We ask at which strain along [0001] under uniaxial stress the mean nearest-neighbour distance of NbMoN2 (P-3m1) reaches 2.1719 Å, within 0.0010 Å, and answer this with r2SCAN calculations in VASP 6.6.1. Runs are available at -4.5, -3, -1.5 and 0 % and at no other settings.

A first run at 0 % returns 2.1941 Å.

The value so far is too high. Since stretching a crystal usually moves its atoms apart, the next run moved to -1.5 %, which gave 2.1859 Å.

From a straight line through the last pair of results, the target should be reached near -4.1 %. The nearest setting available to us is -4.5 %, and it yields 2.1721 Å.

This is close enough to 2.1719 Å to satisfy the tolerance, and the search stops at this point.